Among 11 sheets that contain nitrogen, which one has an electron affinity of 4.69 eV? The tolerance is 0.09 eV. Candidates are calculated one after another with PBE+D3(BJ) in GPAW.

The band gap of each candidate is known from earlier calculations. The values are listed below.

```
candidate                      form  band gap (eV)
ZrHfN2Cl2                  2 layers          2.040
In2NCl                 single layer          1.016
GaN                    single layer          1.902
TiBrN                      2 layers          0.615
B4PN3                      2 layers          2.798
BiAsN2F2               single layer          2.336
ZrSnN2Cl2              single layer          1.407
HfBrN                      2 layers          2.121
ZrHf3N4Cl4             single layer          2.225
HfNCl                  single layer          2.173
ZrBrN       turned 180°, Br over Br          1.558
```

For sheets that contain nitrogen, earlier results link the band gap and the electron affinity. Where the band gap is larger, the electron affinity is mostly smaller. This guides the selection.

The search begins with HfBrN, which gives an electron affinity of 3.97 eV.

This is too low. A crystal with a smaller band gap is next: ZrBrN, with 1.558 eV. It gives 4.64 eV.

The tolerance is met by this crystal. The search took two runs in total.